Using GFN1-xTB in tblite, we search for the strain along [001] under uniaxial stress at which the density of VW2MoS8 (Pmm2) equals 6.45 g/cm³ within 0.01 g/cm³. At present, runs can be done only at -2, -1, 0, +1 and +2 %.

The first result, at -1 %, is 6.50 g/cm³. So far the result is too high, and stretching a crystal usually lowers its density. The search therefore moves to 0 %, giving 6.45 g/cm³. With 6.45 g/cm³ at 0 %, the target is met after two runs.